Ti3VSi2Ge2 (Pm) and its density: a scan of biaxial strain in the (010) plane

To find the biaxial strain in the (010) plane giving Ti3VSi2Ge2 (Pm) a density of 5.417 g/cm³ (tolerance 0.010 g/cm³), a series of SevenNet-0 calculations was carried out in SevenNet. Calculations are available only at -2.4, -1.2, 0, +1.2 and +2.4 %.

The first run, at +2.4 %, gives 5.361 g/cm³. At this stage the result is too low. It is known that stretching a crystal usually lowers its density, so the search moved to 0 %, which gave 5.463 g/cm³.

The last two runs, joined by a straight line, reach the target at approximately +1.1 %. The next run is therefore at +1.2 %, which gives 5.412 g/cm³. That is close enough to the target of 5.417 g/cm³, and the search stops after three runs.